The pressure at which Sr2ZrHfO6 (P4/mmm) reaches a given change in volume per atom

For Sr2ZrHfO6 (P4/mmm), the question is which pressure brings the change in volume per atom to -3.1 %, within 0.2 %. Runs with PBEsol in VASP settle it. For this question the available settings are 2, 4, 6 and 8 GPa, and the answer must be drawn from among them.

At 8 GPa, the starting point, the result is -4.2 %.

A value that is too low at the very edge of the range leaves only one side to search. Of the settings on that side, 6 GPa comes next. It gives -3.2 %.

That is within the tolerance, and the search stops here.